Searching crystals that contain antimony for a crystal with a wanted shear modulus

Using the unnamed code with PBEsol, we calculate the shear modulus of 10 crystals that contain antimony, one at a time, until one reaches 40.0 GPa within 2.0 GPa. Earlier calculations provide the following formation energies for the candidates.

| candidate | structure | formation energy (eV/atom) |
|---|---|---|
| Mg2BiSb3O12 | Cmm2 | -1.682 |
| GaInSb2 | R-3m | 0.022 |
| Al4Ga2Sb3As3 | Pm | -0.217 |
| Al2GaSbAs2 | P3m1 | -0.255 |
| AlGa2Sb2As | Imm2 | -0.189 |
| ZrTiCo2Sb2 | P-4m2 | -0.751 |
| GaIn3SbP3 | R3m | -0.158 |
| Ga3SbAsP | Imm2 | -0.233 |
| B5SbAsP3 | R3m | -0.097 |
| Ga6SbAs5 | P3m1 | -0.263 |

In earlier results for crystals that contain antimony, candidates with a higher formation energy were mostly those with a lower shear modulus. This informs which one we try next. We start with Al2GaSbAs2, which gives 34.8 GPa. Since the value falls short, we try Ga6SbAs5, whose formation energy is lower at -0.263 eV/atom. It gives 38.5 GPa. The search ends here, since this crystal is the one that matches 40.0 GPa.